# Ba2ZnWO6 (Fm-3m): adjusting pressure to reach a prescribed lattice thermal conductivity at 300 K

The aim is to find the pressure at which the lattice thermal conductivity at 300 K of Ba2ZnWO6 (Fm-3m) reaches 4.51 W/(m K), within 0.10 W/(m K). This is determined by a series of PET-OMat-S calculations in UPET 0.3.1. Calculations are available only at the following settings: 0, 2, 4 and 8 GPa.

The first run, at 0 GPa, gives 3.28 W/(m K).

The first run used the extreme setting, and the value it gave is too low. Only settings on one side of the range remain, so 4 GPa is tried next. It gives 4.49 W/(m K).

This is within the tolerance around the target, and no further runs are needed. The search required two runs in total.